At which share of S replaced by Se does InS (Pnnm) reach a lattice parameter c of 4.13 Å, within 0.01 Å? We answer that by running PBEsol calculations in the unnamed code. We can only run it at 0, 25, 50, 75 and 100 %, so those are the settings to pick from.

Starting at 25 %, we get 3.99 Å. The value is below the target, but one run doesn't tell us which way to move. At 0 % we get 3.95 Å. That step took us further off, so we switch sides and try 75 %. It gives 4.08 Å. Right direction, not enough. Next we try 100 %, further along, and get 4.13 Å. That lands inside the tolerance around the target of 4.13 Å, so we stop.